## AlP (zinc blende): volume per atom as controlled by biaxial strain in the (110) plane

The question addressed here is what biaxial strain in the (110) plane gives AlP (zinc blende) a volume per atom of 20.78 Å³, to within 0.05 Å³. Each step is a calculation with PET-OMAD-S, carried out in UPET 0.3.1. The available settings are limited to -1.6, -0.8, 0, +0.8 and +1.6 %.

The first run, at 0 %, gives 20.46 Å³. The current value is too low, and stretching a crystal usually gives it more volume. The search therefore continued with +1.6 %, which produced 20.91 Å³. The last two runs, joined by a straight line, point to about +1.14 %. Taking the nearest available setting, +0.8 %, gives 20.68 Å³. The settings +0.8 % and +1.6 % are adjacent, and their results bracket 20.78 Å³. Neither is close enough, so no setting is accepted. The nearest result is 20.68 Å³, from +0.8 %, and a straight line between the two points crosses the target at about +1.15 %.